The question is which of 11 crystals that contain bismuth has a maximum zone-centre phonon frequency without LO shift of 761 cm⁻¹. A tolerance of 20 cm⁻¹ is allowed. Each candidate is calculated one at a time with PET-OMAD-S+D3(BJ) in UPET 0.3.1.

Earlier calculations give the bulk modulus of each candidate. The table lists these values.

```
candidate    structure  bulk modulus (GPa)
BiSb3Te4Se2         Pm                  47
GaBiSO6           P312                 166
BiSbTeSe2          R3m                  48
Bi2TeSe           P3m1                  48
GaBiTeO6          P312                 142
Li2VBiO6            R3                  80
BiSbTe2S           R3m                  49
YBi2SbS6            Cm                  43
BiSbTeSe2         C2/m                  47
Li2BiSbO6           R3                  79
Bi2TeSeS           R3m                  47
```

We limit the rule to crystals that contain bismuth. For these, earlier results show that a higher bulk modulus mostly means a higher maximum zone-centre phonon frequency without LO shift. The next candidate is chosen accordingly.

The search begins with GaBiTeO6. It gives 682 cm⁻¹. The result lies below the target. So we move to a higher bulk modulus. GaBiSO6, with 166 GPa, gives 742 cm⁻¹. This crystal meets the target of 761 cm⁻¹. The search stops here.